The strain along [001] under uniaxial stress giving SiGeSn2O8 (Cmmm) a band gap of 2.31 eV (within 0.01 eV) is sought. Each run uses r2SCAN in VASP 6.6.1. Structures relaxed beforehand with PBEsol. Runs are available only at -2.4, -1.2, 0, +1.2 and +2.4 %.

Run 1, at 0 %: 2.17 eV. Too low. One run does not show the direction, so a second run at +2.4 %: 2.02 eV.

Estimate by straight line: -2.2 %. Next run at -2.4 %: 2.32 eV. The result is close enough to 2.31 eV. Search ends.